Which of 10 crystals that contain scandium has a minimum direct gap of 3.0 eV, within 0.1 eV? To answer this, the minimum direct gap is computed with PBE, using CP2K, for one candidate at a time. For each candidate, the formation energy has already been calculated. These values are given in the table that follows.

```
candidate,structure,formation energy (eV/atom)
Sc2AlInN4,I4/mmm,-1.1060
Sc4Al2GaN7,R3m,-1.4471
Sc4InN5,I4/m,-1.5137
Sc2ZrPbO6,Pmn2_1,-2.9536
LaLu2ScO6,P3m1,-3.3512
ScNbO4,I-4m2,-3.0341
YSc3GaN5,Cm,-1.4818
Sc2AlInN4,R-3m,-1.1405
Sr2ScNbO6,Pmm2,-3.0745
Sc2InN3,I4/mmm,-1.1870
```

Earlier results for crystals that contain scandium indicate that the formation energy and the minimum direct gap mostly move in opposite directions. Candidates with a higher formation energy are therefore expected to have a smaller minimum direct gap.

Starting with Sc4Al2GaN7, the search obtains a minimum direct gap of 1.6 eV. Because the last result is too low, the search moves to a crystal with a lower formation energy, namely Sc2ZrPbO6 (-2.9536 eV/atom). The result is 3.0 eV. That result is within the tolerance, so this is the crystal that was sought.